## Crystals that contain selenium screened for a target longitudinal speed of sound

The task is to find a crystal among 11 crystals that contain selenium whose longitudinal speed of sound is 4.435 km/s. A deviation of 0.070 km/s is allowed. We calculate one candidate after another with Stillinger-Weber in LAMMPS 22 Jul 2025. Each candidate comes with a known mean atomic mass. Here are the values.

| candidate | mean atomic mass (u) |
|---|---|
| Hg5TeSeS3 (Imm2) | 131 |
| Cd5HgSeS5 (Cm) | 83 |
| Zn5Te2Se2S (Cm) | 77 |
| Cd7Se2S5 (I-4m2) | 79 |
| Zn4TeSeS2 (P-4m2) | 67 |
| Zn3Hg3Se5S (P3m1) | 102 |
| Cd5HgSe6 (P31m) | 103 |
| Cd3HgSeS3 (P3m1) | 89 |
| Cd6Hg2Te6SeS (R3m) | 122 |
| Hg5Te2Se2S (Imm2) | 145 |
| Zn5HgTe3Se3 (P3m1) | 96 |

The choice is guided by earlier results for crystals that contain selenium. In those, the mean atomic mass and the longitudinal speed of sound mostly move in opposite directions. A higher mean atomic mass therefore points to a lower longitudinal speed of sound. The first candidate is Cd7Se2S5. Its longitudinal speed of sound comes out as 4.632 km/s. This is too high. So we pick a crystal with a higher mean atomic mass: Cd5HgSeS5, with 83 u. It gives 4.470 km/s. The tolerance is met. We have found the crystal we were looking for.